I sought, among 8 crystals of space group Imma that contain oxygen, a crystal with a lattice parameter a of 6.211 Å within 0.050 Å. The lattice parameter a was computed with LDA in VASP, one candidate at a time.

I list here the mean atomic mass of the candidates, a quantity already available for all of them.

| candidate | mean atomic mass (u) |
|---|---|
| Mg2PtO4 | 43.96 |
| AlAgH2CO5 | 22.89 |
| MgGe2O4 | 33.37 |
| LiAlH2CO5 | 12.79 |
| MgSi2O4 | 20.64 |
| MgSn2O4 | 46.53 |
| WMoO6 | 46.97 |
| RbVMnO6 | 31.93 |

My choice is guided by earlier results for crystals of space group Imma that contain oxygen, in which those with a higher mean atomic mass mostly also show a larger lattice parameter a.

I began with Mg2PtO4, for which the lattice parameter a comes out as 5.868 Å. The result is below the target. Moving to a higher mean atomic mass, I took WMoO6, at 46.97 u, which gives 7.470 Å. A straight line through the last two results puts the target at a mean atomic mass of about 44.60 u. Of the remaining candidates, MgSn2O4 comes nearest, at 46.53 u, and it gives 6.212 Å. This crystal is the one sought, and three runs were enough to find it.